This memo records a search among 11 crystals of space group I-42m that contain selenium for a longitudinal speed of sound of 2.644 km/s within 0.070 km/s, calculating one candidate at a time with PBEsol in GPAW. For each candidate, mean nearest-neighbour distance is already available from earlier calculations:

| candidate | mean nearest-neighbour distance (Å) |
|---|---|
| K2GaInSe4 | 2.699 |
| Mg2InAgSe4 | 2.579 |
| NaMg2AlSe4 | 2.493 |
| LiMg2AlSe4 | 2.462 |
| AlInTl2Se4 | 2.667 |
| Cs2GaInSe4 | 2.733 |
| Mg2AlAgSe4 | 2.470 |
| Rb2GaInSe4 | 2.711 |
| Al4SeCN2 | 2.001 |
| GaInTl2Se4 | 2.687 |
| Cd4TeSeS2 | 2.583 |

Within crystals of space group I-42m that contain selenium, earlier results link a larger mean nearest-neighbour distance to a lower longitudinal speed of sound in most cases. The selection relies on this.

LiMg2AlSe4 is calculated first. Its longitudinal speed of sound is 4.372 km/s. The last value is too high. Moving to a larger mean nearest-neighbour distance, the next candidate is GaInTl2Se4, with 2.687 Å. It gives 2.686 km/s. This crystal is the one sought. The search is complete.